Here, optB86b-vdW calculations in VASP locate the biaxial strain in the (0001) plane that gives MoTeSe (R3m) a volume per atom of 22.711 Å³ to within 0.070 Å³. Only the settings -2.4, -1.2, 0, +1.2 and +2.4 % are available for this search.

The initial setting is +2.4 %, and the result is 23.443 Å³. The value so far is too high. Since stretching a crystal usually gives it more volume, the search moves to 0 %, which gives 22.745 Å³. The value falls within the tolerance of the target, which ends the search.